Calculations with PBEsol in GPAW, made one candidate at a time, are used to find which of 12 crystals that contain indium reaches a formation energy of −0.8604 eV/atom, within 0.0600 eV/atom. The table that follows sets out the mean nearest-neighbour distance for each candidate, taken from earlier calculations.

```
candidate   structure  mean nearest-neighbour distance (Å)
ZrHfIn6          I4mm                                 3.02
In2O3            R-3c                                 2.13
GaInCdS4         Ama2                                 2.34
Cs2LiInCl6       R-3m                                 2.74
Al3InPd2         Fmm2                                 2.63
In4GeSb2Te      I-42m                                 2.70
AlInS3            R32                                 2.45
AlIn2As3       C222_1                                 2.52
GaInTeSe         Pbcm                                 2.71
In3Cu        P6_3/mmc                                 2.83
AlGaIn2Sb4       Pmm2                                 2.70
In3Au            C2/m                                 2.87
```

Previous results for crystals that contain indium suggest a useful rule: where the mean nearest-neighbour distance is larger, the formation energy is mostly higher too. The search makes use of this.

We start with In3Cu, which gives 0.1529 eV/atom. Too high, so we turn to a smaller mean nearest-neighbour distance, choosing AlInS3 (2.45 Å), which gives −0.8286 eV/atom. With that result, the search has found its crystal, after two runs.